**Which of the films with (11-20) faces has the wanted surface energy**

Goal: find, among 13 films with (11-20) faces, a crystal whose surface energy is 1.43 J/m² within 0.04 J/m². Calculations use MACE-MPA-0+D3(BJ) in MACE, one candidate at a time. The table below collects the mean nearest-neighbour distance of each candidate, known from previous calculations.

```
candidate          crystal structure    film  mean nearest-neighbour distance (Å)
ZnTe(11-20)                 wurtzite   4.3 Å                               2.6077
La2LuYO6(11-20)                 P3m1   7.6 Å                               2.2127
LaAgO2(11-20)               P6_3/mmc   9.6 Å                               2.1301
Al5As3P2(11-20)                  R3m   7.9 Å                               2.3758
AsP(11-20)                       R3m  21.8 Å                               2.3639
HfSiC2(11-20)                    R3m   6.6 Å                               1.8992
K2BrCl(11-20)                   R-3m   4.5 Å                               3.0395
CdPbSeS(11-20)                   R3m   4.1 Å                               2.6358
ZnHgS2(11-20)                    R3m   5.9 Å                               2.3614
MgZnSe2(11-20)                  P3m1   8.2 Å                               2.4503
ZnSe(11-20)                      R3m   6.0 Å                               2.4085
Mg3Se2S(11-20)                  P3m1   8.3 Å                               2.4564
ZnAl4As4Se(11-20)                R3m   4.0 Å                               2.4132
```

Within films with (11-20) faces, earlier results mostly pair a larger mean nearest-neighbour distance with a lower surface energy. The selection follows this.

First candidate: ZnAl4As4Se(11-20), with a surface energy of 0.77 J/m².

Below target, so the next pick is HfSiC2(11-20), whose mean nearest-neighbour distance, 1.8992 Å, is smaller. Result: 1.42 J/m².

Found it. This crystal meets the tolerance after two runs.